The question was which of 14 crystals that contain caesium has an effective electron mass of 1.03 mₑ, within 0.03 mₑ. The effective electron mass had to be calculated with LDA in VASP 6.6.1 for one candidate at a time. For the structures themselves, I relied on an earlier relaxation with PBE.

For each candidate, the band gap has been calculated previously and is given in the following table.

```
candidate            band gap (eV)
CsAlH4 (Pnma)                4.636
Cs2K2Ag2BiSb (Pm)            0.782
Cs2SnI3BrCl2 (Cm)            0.595
CsSrCl3 (P1)                 4.573
CsTlSnF6 (P3m1)              4.755
Cs2LiSbBr6 (Amm2)            0.499
CsAlH4 (Cmc2_1)              2.471
CsK3Ag2BiSb (Pm)             0.739
Cs4Ag2BiSb (Amm2)            0.756
Cs2SnI3Cl3 (Fmm2)            0.692
CsS2O6 (R-3m)                0.725
Cs3KAg2BiSb (Pm)             0.762
CsKPdBr4 (Pmmm)              1.176
Cs2Au2Br3Cl3 (Fmm2)          0.882
```

Among crystals that contain caesium, a larger band gap has mostly gone together with a larger effective electron mass in earlier results, and this guided the search. For CsS2O6, the first candidate, the result was 0.26 mₑ. This value is too low. A larger band gap was called for, so I chose CsSrCl3, at 4.573 eV, which gave 0.41 mₑ. The result being too low, the next candidate was CsTlSnF6, which has a larger band gap (4.755 eV). It gave 1.44 mₑ. As the value was too high, I moved to CsAlH4 (Pnma), whose band gap of 4.636 eV is smaller. It gave 1.03 mₑ. This is the crystal sought. The search took four runs in total.